Calculations with CHGNet 0.3.0 in the chgnet package were used to determine at which pressure the lattice parameter c of Ce2YScO6 (P3m1) comes to 11.3604 Å, within 0.0200 Å. Runs are available at 0, 2, 4, 6 and 8 GPa and at no other settings, which means the setting in question can only be one of these.

The first run, at 0 GPa, gives 11.7226 Å.

It is known that pressure usually shortens the lattice parameters. With the current value too high, this pointed the search toward 4 GPa, and the run there gave 11.4700 Å.

A straight line through the last two runs reaches the target at about 5.7 GPa, so the nearest available setting, 6 GPa, is taken next and gives 11.3576 Å.

This lies within the tolerance, so the search ends here after three runs.